## Finding the volume per atom that gives Rh (diamond) a chosen pressure

My aim was to find the volume per atom for which the pressure of Rh (diamond) comes to 9 GPa with an accuracy of 3 GPa. I did this with LDA in the unnamed plane-wave code. My calculations are limited to the settings 18.03, 19.598, 20.382, 21.166 and 21.95 Å³.

My first run, at 20.382 Å³, gave −6 GPa.

The value so far was too low. Since a smaller volume means a higher pressure, I moved to 18.03 Å³, which gave 17 GPa.

Using the last two runs for a linear estimate, I expected the target at roughly 18.85 Å³. At 19.598 Å³, the closest setting I had, the result was 0 GPa.

My search ended without a suitable setting. The target of 9 GPa falls between the results of 18.03 Å³ and 19.598 Å³, and since these are neighbours, there is nothing in between to try. The closest result is 17 GPa, for 18.03 Å³. Interpolating linearly, I would expect the target at about 18.77 Å³.